Using UPET with PET-MAD-S 1.6, we change the strain along [001] under uniaxial stress for Al2GaAs3 (I-4m2) until its volume per atom lies within 0.01 Å³ of 22.98 Å³. Calculations are limited to the settings -1, 0, +1 and +2 %.

A first calculation at 0 % yields 22.89 Å³.

So far the result is too low, and stretching a crystal usually gives it more volume. The search therefore moves to +2 % and obtains 23.06 Å³.

The linear estimate from the last two runs is about +1.1 %, so the next run is at +1 %, the closest available setting: 22.98 Å³.

That meets the target 22.98 Å³ within the tolerance. Search complete after three runs.